Runs with PBEsol in the unnamed code are used to find the pressure that brings the lattice parameter a of La2ScFeO6 (P4/mmm) to 3.8062 Å, within 0.0060 Å. Calculations are available only at 0, 5, 10 and 20 GPa.

The search starts at 5 GPa, which gives 3.9006 Å. 20 GPa comes next and gives 3.8043 Å. It was chosen because the value so far is too high and pressure usually shortens the lattice parameters. This is within the tolerance, so the search ends after two runs.